Which of the 8 crystals that contain sulfur has an elastic constant C11 of 119.0 GPa, within 0.9 GPa? To answer this, candidates were calculated one after another with PET-MAD-S 1.6 in UPET 0.3.1. The volume per atom of each candidate, as obtained in earlier calculations, appears in the table below.

| candidate | structure | volume per atom (Å³) |
|---|---|---|
| LiYS2 | R-3m | 20.416 |
| Cd6TeSe2S3 | P4/mmm | 22.538 |
| Cd5TeSe2S2 | I4mm | 23.162 |
| Pb5SeS4 | R-3m | 27.312 |
| Ge3SeS2 | P-3m1 | 20.735 |
| Mg2GaAgS4 | I-42m | 22.135 |
| Zn3HgTe2S2 | P3m1 | 25.596 |
| Ge2SeS | R-3m | 21.152 |

The selection relied on a trend seen in earlier results for crystals that contain sulfur, in which a larger volume per atom usually accompanies a lower elastic constant C11.

We began with Mg2GaAgS4, for which the elastic constant C11 was calculated to be 78.5 GPa. Since the value was too low, LiYS2 was calculated next, its volume per atom of 20.416 Å³ being smaller. The result was 119.3 GPa. As the value lies within the tolerance, this is the crystal sought, found after two runs.